Which of 12 films that contain selenium has an ionisation energy of 3.0 eV, within 0.1 eV? We calculate the ionisation energy for one candidate at a time, using PBE in GPAW.

The following table gives the mean nearest-neighbour distance of every candidate, taken from earlier calculations.

```
candidate             crystal structure    film  mean nearest-neighbour distance (Å)
GaCuTeSe(010)                        Cc  12.5 Å                               2.4632
Mg3Cd3Te2SeS3(10-10)               P31m  19.5 Å                               2.5370
BeSe(110)                   zinc blende  14.6 Å                               2.2154
Zn3Se2S(10-10)                   P6_3mc  10.3 Å                               2.3765
GaInTeSe(100)                        C2  12.7 Å                               2.6788
SnPbTeSe(11-20)                     R3m   8.9 Å                               2.8668
InAgSe2(110)                      I-42d   4.4 Å                               2.5576
ZnIn2Se4(101)                     I-42m  15.7 Å                               2.5144
YPbPSe(110)                      P4/mmm   5.9 Å                               2.8044
Rb2Se(111)                 antifluorite  13.8 Å                               3.5079
Sc2GeTe2Se2(100)                   Imm2   8.6 Å                               2.6782
GePbSe2(110)                     P4/mmm   6.0 Å                               2.6652
```

The choice was guided by earlier results for films that contain selenium. In that group, those with a larger mean nearest-neighbour distance mostly have a lower ionisation energy.

1. The first candidate is GaCuTeSe(010). Its ionisation energy comes out as 4.9 eV.
2. This is too high. So we pick a crystal with a larger mean nearest-neighbour distance: YPbPSe(110), with 2.8044 Å. It gives 3.5 eV.
3. Fitting a straight line to the last two results, we expect the target at a mean nearest-neighbour distance of about 2.9263 Å. The best match left is SnPbTeSe(11-20), with 2.8668 Å. This gives 4.6 eV.
4. SnPbTeSe(11-20) did not behave as expected. Its result is further from the target. This shows that mean nearest-neighbour distance is not the only factor. We keep searching. Since the result is too high, we look for a larger mean nearest-neighbour distance. Rb2Se(111) has 3.5079 Å. Its result is 3.0 eV.

This is within the tolerance of the target. So this is the crystal we were looking for.